### Search over share of Cl replaced by I for a target formation energy of CsPbCl3 (cubic perovskite)

Calculations with PBE in CP2K were used to find the share of Cl replaced by I giving CsPbCl3 (cubic perovskite) a formation energy of -1.17 eV/atom, within 0.02 eV/atom. The set of settings was fixed in advance at 0, 33.3, 66.7 and 100 %, so runs could be made at these values only.

At 66.7 %, the first run gave -1.31 eV/atom.

The value was too low. With only one run, the direction was unknown, so a second run followed at 33.3 %, giving -1.44 eV/atom.

The wrong way: a run on the other side, at 100 %, gave -1.18 eV/atom.

With -1.18 eV/atom at 100 %, the target was reached. In all, three runs were made.